# A wanted bulk modulus among crystals of space group I-4 that contain tellurium

We look for a bulk modulus of 26.6 GPa, within 0.9 GPa, among 11 crystals of space group I-4 that contain tellurium. Each candidate is calculated in turn with PET-OMat-S in UPET 0.3.1.

Here are the formation energies of all candidates, taken from earlier calculations.

| candidate | formation energy (eV/atom) |
|---|---|
| CdCuAgSiTe4 | -0.18 |
| ZnAg2SiTe4 | -0.20 |
| GaCuHg2Te4 | -0.22 |
| AlGaCu2Te4 | -0.31 |
| ZnAg2GeTe4 | -0.20 |
| LiIn2AgTe4 | -0.47 |
| Cd4HgTe5 | -0.40 |
| Zn2CdHgTe4 | -0.39 |
| MgZnCd2Te4 | -0.57 |
| Li2AlGaTe4 | -0.68 |
| Be4HgTe5 | -0.31 |

In previous results for crystals of space group I-4 that contain tellurium, the bulk modulus is mostly higher when the formation energy is higher. That trend guides which candidate to try. The first candidate is Zn2CdHgTe4, with a bulk modulus of 37.9 GPa. Too high, so a lower formation energy is wanted next. Li2AlGaTe4, with -0.68 eV/atom, gives 27.2 GPa. Since this lies within the tolerance, the search ends with this crystal.